### Selection of a crystal by elastic constant C33 from crystals of space group I4/mmm that contain nickel

This search runs through 8 crystals of space group I4/mmm that contain nickel one at a time, calculating the elastic constant C33 with PBEsol in Quantum ESPRESSO, until one gives 422.28 GPa within 6.00 GPa.

Earlier calculations give the volume per atom of each candidate:

| candidate | volume per atom (Å³) |
|---|---|
| LaNi2P2 | 14.93 |
| TaNi2 | 12.76 |
| TlNi2S2 | 17.31 |
| CaNi2As2 | 16.07 |
| Ni2Si | 12.08 |
| LaNi2Si2 | 15.87 |
| ZrNi2Si2 | 13.40 |
| HfNi2Si2 | 13.23 |

The search is guided by earlier results for crystals of space group I4/mmm that contain nickel, in which a larger volume per atom mostly came with a lower elastic constant C33. The calculation for CaNi2As2 comes first and yields 156.65 GPa. The result falls short of the target. Next comes TaNi2, whose volume per atom is smaller at 12.76 Å³. Result: 426.10 GPa. With this result inside the tolerance, the crystal is identified and the search is complete after two runs.